Question: at which biaxial strain in the (001) plane does the volume per atom of Au3PdSn2 (C2/m) reach 20.380 Å³, within 0.010 Å³? Calculations with PET-MAD-S 1.6 in UPET 0.3.1 are used to find out. The available settings are -0.75, 0, +0.75 and +1.5 %, and no others can be run.

Starting at 0 %, the calculation gives 20.445 Å³. Stretching a crystal usually gives it more volume. With the value too high, that points to -0.75 % as the next setting. Result: 20.374 Å³.

Target reached, and the search ends after two runs. An interpolated estimate for exactly 20.380 Å³ is about -0.687 %.